Search among crystals that contain sodium for a target transverse speed of sound

This section searches 8 crystals that contain sodium for a transverse speed of sound of 1.4 km/s, within 0.1 km/s. Each candidate is calculated in turn with PBEsol in the unnamed plane-wave code. The following table gives the volume per atom of each candidate. The values come from earlier calculations.

| candidate | structure | volume per atom (Å³) |
|---|---|---|
| Na6CdI8 | Fm-3m | 34.525 |
| Na3ClF2 | C2/c | 15.880 |
| Ba2Na3SrP3 | Amm2 | 26.550 |
| Na3LiAgBr2Cl3 | Imm2 | 21.916 |
| Na2PdC2 | P-3m1 | 17.912 |
| BaNaZr2O6 | P4/mmm | 14.402 |
| NaAsSe2 | R-3m | 22.621 |
| NaCu2 | cubic Laves | 15.006 |

Within crystals that contain sodium, the transverse speed of sound is mostly lower where the volume per atom is larger. This rule from earlier results directs the search.

Candidate 1 is Ba2Na3SrP3, with a transverse speed of sound of 2.7 km/s. This result is too high. A crystal with a larger volume per atom is therefore next. This is Na6CdI8, with a volume per atom of 34.525 Å³. It gives 1.4 km/s. This is within the tolerance. This crystal is the one sought.